The aim is to identify which of 10 crystals that contain phosphorus has a minimum direct gap of 2.06 eV within 0.06 eV. Candidates are calculated one after another with AM05 in SIESTA. The crystal structures used here had been relaxed beforehand with PBE. The mean atomic mass of each candidate is already known and is listed in the following table.

```
candidate   structure  mean atomic mass (u)
Al5As3P2          R3m                 42.16
CdP              Pbca                 71.69
Al3B2As3P2        R3m                 38.93
In5AsP4           R3m                 77.29
Al3SbAsP         P3m1                 51.43
Li6LaYP4         P2/m                 32.78
Al2GaIn2P5         Cm                 50.82
AlGa5P6            Cm                 46.79
Al2In3P5          R3m                 55.33
Al2GaP3          P3m1                 36.10
```

The choice of candidates is guided by earlier results for crystals that contain phosphorus, in which a higher mean atomic mass mostly goes with a smaller minimum direct gap.

The search starts with Al2In3P5, which gives 1.28 eV.

This result is below the target, so a crystal with a lower mean atomic mass is taken next: Al2GaP3, whose mean atomic mass is 36.10 u. It gives 2.03 eV.

The search ends here, since this crystal reaches the target of 2.06 eV within the tolerance after two runs.